Li2CN2 (I4/mmm): finding the pressure that gives the wanted effective hole mass

The question here is which pressure gives Li2CN2 (I4/mmm) an effective hole mass of 1.06 mₑ, within 0.01 mₑ. I calculated it with PW91 in VASP. I have 0, 3, 6 and 9 GPa to choose from when setting up runs, and nothing in between.

First run: 0 GPa, result 1.14 mₑ.

Since the starting setting was already an extreme one and the result was too high, I could only move in one direction. The next run, with 6 GPa, gives 1.06 mₑ.

That is within the tolerance, so the search ends here.